**A target mean nearest-neighbour distance among crystals that contain hafnium**

Which crystal, of 14 crystals that contain hafnium, reaches a mean nearest-neighbour distance of 3.0411 Å, within 0.0200 Å? Candidates are calculated singly with PBEsol in VASP.

Candidates with their known mean atomic mass:

| candidate | structure | mean atomic mass (u) |
|---|---|---|
| ZrHfSi4 | C2/m | 63.7 |
| Hf2W2CN3 | P-6m2 | 97.3 |
| HfVIr2O8 | C222 | 61.8 |
| HfWN2 | P4/mmm | 97.6 |
| BaHfTi2O6 | P4/mmm | 50.8 |
| ZrHf2NbO8 | Cmmm | 55.8 |
| ZrHfTa2S8 | P422 | 74.0 |
| Hf2Cd | I4/mmm | 156.5 |
| SrHfSnPbO6 | P4/mmm | 68.8 |
| BaLa2HfO6 | R32 | 69.0 |
| Hf3TiC4 | Pmmm | 78.9 |
| ZrHfSi2Se8 | C222 | 79.8 |
| HfNb2O6 | P-3m1 | 51.1 |
| Hf5W3Si6Ge2 | Pmm2 | 109.9 |

The choice is guided by earlier results for crystals that contain hafnium: where the mean atomic mass is higher, the mean nearest-neighbour distance is mostly larger as well.

Starting with ZrHf2NbO8 gives 2.0496 Å.

The last result is too low. A higher mean atomic mass points to Hf2Cd (156.5 u), which gives 3.0328 Å.

A match. Search finished after two runs.